Choice of biaxial strain in the (001) plane for a target band gap of GaAs (zinc blende)

The band gap of GaAs (zinc blende) should reach 0.55 eV, within 0.01 eV. The biaxial strain in the (001) plane needed for this is found by PBEsol calculations in Quantum ESPRESSO. Calculations are available only at -4.5, -3, -1.5 and 0 %.

We start at 0 % and obtain 0.41 eV. With the value of the first run too low at the extreme setting, the search can proceed in one direction only. It continues with −1.5 %, giving 0.48 eV. By linear estimate from the last two runs, the target lies at about −3.0 %. The run at −3 %, the nearest setting available, gives 0.52 eV. A linear estimate from the last two runs gives about −4.1 %. The closest setting available is −4.5 %, which yields 0.55 eV. This satisfies the target within tolerance, and the search ends.

The runs described above are collected below in the order performed.

```
strain (%)  band gap (eV)
0                    0.41
−1.5                 0.48
−3                   0.52
−4.5                 0.55
```